Target: a formation energy of -2.6252 eV/atom within 0.0800 eV/atom, among 10 crystals that contain gallium. Each candidate was calculated individually with PBEsol using VASP 6.6.1.

Each candidate is listed below with its mean atomic mass, which was available before the search.

| candidate | mean atomic mass (u) |
|---|---|
| GaAgSeO (Pm) | 68.1 |
| TbZn2Ga (Heusler) | 89.9 |
| LaGa2 (Imma) | 92.8 |
| Al2Ga2SiO8 (C2/m) | 26.9 |
| GaAg3O3 (R32) | 63.0 |
| BaAlGaBr2O3 (P-62c) | 55.2 |
| Al3Ga4InSb4As4 (Pm) | 78.8 |
| GaAlSb2 (P-4m2) | 85.1 |
| Ga6In6SbAs2P9 (Pm) | 69.1 |
| Ga2SbAs (R3m) | 84.0 |

For crystals that contain gallium, earlier results indicate that the formation energy tends to be higher when the mean atomic mass is higher. This was used to select the next candidate.

Starting with Al3Ga4InSb4As4, the formation energy comes out as -0.1882 eV/atom.

Since the value exceeds the target, Al2Ga2SiO8 was taken next because of its lower mean atomic mass of 26.9 u. The result is -2.6034 eV/atom.

This crystal meets the criterion, and the search stops here.